### Adjusting biaxial strain in the (001) plane to reach a chosen volume per atom in Pt (fcc)

Calculations with MACE-MPA-0 in MACE were used to find the biaxial strain in the (001) plane that brought the volume per atom of Pt (fcc) to 15.64 Å³, within 0.01 Å³. Runs were possible only at -1.2, 0, +1.2 and +2.4 %.

First run at 0 %: 15.72 Å³.

So far the result was too high. It is known that stretching a crystal usually gives it more volume. On that basis -1.2 % was chosen next. It gave 15.64 Å³. Target reached at -1.2 % with 15.64 Å³, after two runs.